For In3P2N (Pm), we look for the share of In replaced by Al that gives a band gap of 0.727 eV (within 0.070 eV). Calculations with r2SCAN in GPAW 26.7.0 will tell us. Keep in mind that we cannot pick any setting we like. Runs exist for 0, 66.7, 83.3 and 100 % and nothing else.

Run one, at 0 %, gives 0.000 eV.

The first run sat at the edge of the available settings. Its result was too low, so every remaining candidate lies on one side. We try 66.7 % and get 0.506 eV.

Draw a straight line through the last two runs. It reaches the target at about 96 %. The nearest available setting is 100 %. It gives 0.877 eV.

Fit a straight line to the last two points. The target falls at roughly 87 %. So we run at 83.3 %, the nearest setting. We get 0.870 eV.

Neither 66.7 % nor 83.3 % works. They are neighbouring settings, and the target of 0.727 eV lies between their results, but outside the tolerance of each. The best we can offer is 83.3 %, with 0.870 eV. A straight line between the two points crosses the target at about 77 %.